The task is to find, among 9 crystals of three elements, one with a maximum zone-centre phonon frequency without LO shift of 1010.34 cm⁻¹, to within 20.00 cm⁻¹. Each candidate is calculated separately with PET-MAD-S 1.6 in UPET. Earlier calculations give the volume per atom for every candidate, as listed below.

| candidate | structure | volume per atom (Å³) |
|---|---|---|
| MgSn2Sb2 | R-3m | 28.502 |
| TaAl4W | P4/mmm | 15.467 |
| LaCu2Si2 | I4/mmm | 16.898 |
| Cs5RbBr6 | P2/m | 39.634 |
| Mg2SeS | P-4m2 | 24.492 |
| Sr3SeS2 | P-3m1 | 28.667 |
| W2SO9 | P4/mmm | 12.393 |
| WMoC | I-4m2 | 12.426 |
| TiCu4Ag | F-43m | 13.088 |

Within crystals of three elements, the maximum zone-centre phonon frequency without LO shift has mostly been lower where the volume per atom is larger, according to earlier results. This rule, limited to crystals of three elements, steers the choice of candidates.

1. First calculated is LaCu2Si2, and the result is 367.10 cm⁻¹.
2. Because this is too low, we try W2SO9, which has a smaller volume per atom (12.393 Å³), and obtain 1018.80 cm⁻¹.

This crystal is the one that was looked for, so the search ends here.